## Search among crystals of three elements for a chosen mean nearest-neighbour distance

The target is a mean nearest-neighbour distance of 2.368 Å, with a tolerance of 0.030 Å. The candidates are 12 crystals of three elements. The mean nearest-neighbour distance comes from r2SCAN calculations in the unnamed code, one crystal at a time. For all candidates, the mean atomic mass is known in advance. It is listed here.

| candidate | structure | mean atomic mass (u) |
|---|---|---|
| CuIrW2 | Pmm2 | 155.9 |
| BiVO4 | Pbcn | 54.0 |
| HfSiSe4 | I4_1/amd | 87.1 |
| K3Au3Bi2 | P-6m2 | 140.8 |
| Cu6PtAs | Fm-3m | 81.4 |
| Al2SnO4 | Ama2 | 33.8 |
| Ni2RuSi3 | P-4m2 | 50.5 |
| LaYO3 | P-6m2 | 55.2 |
| TaVSi | P4/nmm | 86.7 |
| ZrHf3N4 | P-6m2 | 85.3 |
| ScI3O9 | P6_3 | 43.8 |
| Al3NiCu2 | P-3m1 | 44.5 |

Within crystals of three elements, the mean nearest-neighbour distance is mostly larger where the mean atomic mass is higher. Earlier results show this trend. It guides which candidate comes next.

1. First candidate: Al2SnO4, with a mean nearest-neighbour distance of 1.804 Å.
2. This is too low. A crystal with a higher mean atomic mass is next: TaVSi, with 86.7 u. It gives 2.493 Å.
3. The last two points, joined by a straight line, reach the target near a mean atomic mass of 77.1 u. Cu6PtAs is the nearest candidate left (81.4 u). It gives 2.615 Å.
4. Cu6PtAs did not behave as the rule of thumb expects. Its result went further from the target. So the mean atomic mass alone does not decide. To come down, we choose LaYO3, whose mean atomic mass is lower, at 55.2 u. Its result is 2.338 Å.

This crystal is the match. The search took four runs.